We determine the share of N replaced by C at which the lattice parameter a of ZrN (rock salt) reaches 4.6037 Å within 0.0010 Å, using PBE calculations in VASP. Calculations are available only at the following settings: 0, 6.25, 12.5 and 25 %.

The first setting, 12.5 %, yields 4.6118 Å. Since the value is too high and its dependence on the setting is unknown, a second point at 0 % is calculated: 4.5965 Å. The linear estimate is 5.9 %. The nearest setting, 6.25 %, is calculated next and gives 4.6035 Å. This agrees with the target within the tolerance. The search ends after three runs.